At what strain along [110] under uniaxial stress does the Drude plasma energy of Ir (fcc) come to 10.60 eV, within 0.01 eV? To answer this, we carried out PBEsol calculations with VASP 6.6.1. The setting can take only the values -0.8, 0, +0.8 and +1.6 %, and no other values were available for the calculations.

Starting at -0.8 %, we obtain 10.74 eV.

Because the first run was made at an extreme setting and its value came out too high, the search can move in one direction only. With +0.8 %, the result is 10.64 eV.

The linear estimate based on the last two runs is about +1.44 %. At +1.6 %, the nearest setting available, the result is 10.60 eV.

With this, the target of 10.60 eV is met within the tolerance, and the search is finished after three runs.